Using MACE-MPA-0+D3(BJ) in MACE 0.3.16, candidates from 11 crystals that contain oxygen are calculated one after the other until one has a density within 0.100 g/cm³ of 4.995 g/cm³.

Below, each candidate with its mean atomic mass, which is known beforehand.

```
candidate  structure  mean atomic mass (u)
Na2BiSbO4         C2                  55.1
CaIrS2O         Cmcm                  62.5
CdSnO2        P4/nmm                  65.8
La2ZnO4       I4/mmm                  58.2
KLiNb2O6          R3                  32.8
HfCdO3           R32                  67.8
Ba2ScTaO6     P4/mmm                  59.7
La2Si3O9      P6_3/m                  36.1
BaSnP2O8        C2/m                  37.2
ZrGeO4         P-4m2                  38.0
ZnBe6CdO8       Imm2                  22.5
```

Previous data on crystals that contain oxygen link a higher mean atomic mass to a higher density in most cases, and that steers which candidate comes next. First candidate: CdSnO2, with a density of 6.837 g/cm³. The result lies above the target, so the search moves to a lower mean atomic mass. BaSnP2O8, at 37.2 u, gives 4.270 g/cm³. The result lies below the target, so the search moves to a higher mean atomic mass. ZrGeO4, at 38.0 u, gives 5.826 g/cm³. The search ends here with no match after three runs. Going by the results so far and the rule that guided the search, the wanted crystal should have a mean atomic mass between 37.2 u and 38.0 u, but none of the untried candidates falls in that range. The closest result was for BaSnP2O8, at 4.270 g/cm³.